**Tuning the volume per atom of Si2N2O (Cmc2_1) by varying the strain along [001] under uniaxial stress**

A value of the strain along [001] under uniaxial stress is looked for at which the volume per atom of Si2N2O (Cmc2_1) lies within 0.010 Å³ of 12.183 Å³. The calculations are done in VASP with PBEsol. The choice of settings is limited, since a run can be set up only at -1, 0, +1 and +2 %.

At 0 %, the first run gives 12.000 Å³. So far the result is too low. It is known that stretching a crystal usually gives it more volume. Accordingly, +2 % is tried next, and 12.184 Å³ is obtained. This is within the tolerance, so the search is complete. For exactly 12.183 Å³, a setting of about +1.99 % would be needed, if the runs are interpolated.